The question is which of 10 crystals that contain germanium reaches a minimum direct gap of 0.64 eV within 0.05 eV. Calculations with r2SCAN+rVV10 in the unnamed plane-wave code address one candidate at a time. The crystal structures were relaxed beforehand with rVV10. The mean atomic mass of each candidate is already known:

```
candidate,structure,mean atomic mass (u)
Ge6Sn2Te3Se5,Pm,90.68
GeSnBi4Te8,C2/m,146.29
GeSnBi4S8,C2/m,91.70
GeSnO2,P4/nmm,55.83
GeSb2Te2S2,R3m,90.78
Ge3Sn5O8,Cm,58.71
Ge2SeS,Amm2,64.07
Ge3SnI8,R-3m,112.65
GeSnO4,P-3m1,42.56
GeSb2Te2Se2,Cm,104.18
```

Earlier results for crystals that contain germanium show that those with a higher mean atomic mass mostly have a smaller minimum direct gap. This guides the choice of candidates.

Ge2SeS is calculated first: 1.04 eV. A candidate with a higher mean atomic mass should bring the value down. The next one is GeSb2Te2S2, whose mean atomic mass is 90.78 u, and it gives 0.67 eV. This crystal matches the target of 0.64 eV. The search ends after two runs.